There are 12 candidates, all crystals of three elements. The goal is a mean nearest-neighbour distance of 1.97 Å, with a tolerance of 0.03 Å. Calculations use PBEsol in the unnamed plane-wave code, one crystal at a time.

Below, each candidate appears with its known mean atomic mass.

| candidate | structure | mean atomic mass (u) |
|---|---|---|
| Sc6AlN7 | C2/m | 28.20 |
| Cd2SeS | Pmn2_1 | 83.96 |
| SrAl2Si2 | P-3m1 | 39.55 |
| Cu2AgRu | P4/mmm | 84.01 |
| YMnGa | P4/nmm | 71.19 |
| Al2NiPt | P4/mmm | 76.93 |
| Ru2SiGe | P2_1 | 75.71 |
| FeNiB2 | Amm2 | 34.04 |
| TiNiO3 | R-3 | 30.91 |
| Ca2Ir3O8 | R-3m | 60.37 |
| NiPdSi4 | R-3m | 46.24 |
| AlPO4 | I-4 | 20.33 |

Earlier results for crystals of three elements show a trend. Those with a higher mean atomic mass mostly have a larger mean nearest-neighbour distance. This guides the choice.

First up: TiNiO3, with a calculated mean nearest-neighbour distance of 1.90 Å.

Too low. FeNiB2, with a higher mean atomic mass of 34.04 u, comes next. It yields 1.95 Å.

This is the crystal sought. The search ends.